Target: a minimum direct gap of 1.502 eV for Si5Ge3 (P3m1), within 0.020 eV, reached by adjusting the biaxial strain in the (0001) plane. Each run is an HSE06 calculation in VASP. The crystal structures had been relaxed with a different method, PBE, before these calculations. Runs are restricted to the settings -3, -2, -1 and 0 %.

The search begins at 0 %, which gives 1.034 eV. The result from the first run, made at one end of the settings, is too low. The search is thus confined to one side, and -1 % follows. The value obtained is 1.204 eV. A straight line through the last two runs reaches the target at about -2.8 %. The nearest available setting, -3 %, gives 1.503 eV. The target is reached within the tolerance, and the search is stopped.